This search concerns RbLiTa2O6 (Amm2) and its density. The target is 7.058 g/cm³, with a tolerance of 0.010 g/cm³. The setting to vary is the biaxial strain in the (001) plane, and the runs use PBE in VASP. We can run calculations at the following settings only: -3, -2, -1 and 0 %.

The first run is at 0 %. It gives 6.969 g/cm³. The current value is too low. From physics, stretching a crystal usually lowers its density. The search therefore moves to -1 %. This run gives 7.052 g/cm³. The result falls inside the tolerance. The search is complete.